Out of 12 crystals of space group P6_3mc, I looked for one with a band gap of 1.35 eV, within 0.20 eV. Each candidate was calculated in turn using rSCAN in VASP. The geometries come from an earlier relaxation with PBE. The table below gives the mean atomic mass of every candidate, which was known beforehand.

| candidate | mean atomic mass (u) |
|---|---|
| SiC | 20.0 |
| MoN | 55.0 |
| HfC | 95.3 |
| HfSiO4 | 45.1 |
| TiSiO4 | 23.3 |
| TiC | 29.9 |
| GaTlBiI | 152.5 |
| MgZn2O3 | 33.8 |
| K6ZnSe4 | 56.0 |
| WC | 97.9 |
| NbC | 52.5 |
| MgCd2Se3 | 81.0 |

Among crystals of space group P6_3mc, previous results show that the band gap is mostly smaller where the mean atomic mass is higher, so the choice was guided by the mean atomic mass.

1. For the first candidate, HfSiO4, the band gap is 5.33 eV.
2. Since the result is too high, I moved to GaTlBiI, whose mean atomic mass is higher at 152.5 u, and this gives 0.00 eV.
3. As this is too low, a crystal with a lower mean atomic mass was needed, and WC, at 97.9 u, gives 0.00 eV.
4. Since the result is too low, I moved to MgCd2Se3, whose mean atomic mass is lower at 81.0 u, and this gives 1.46 eV.

Since this is within the tolerance, the search ended here with the crystal that was being looked for, having needed four runs.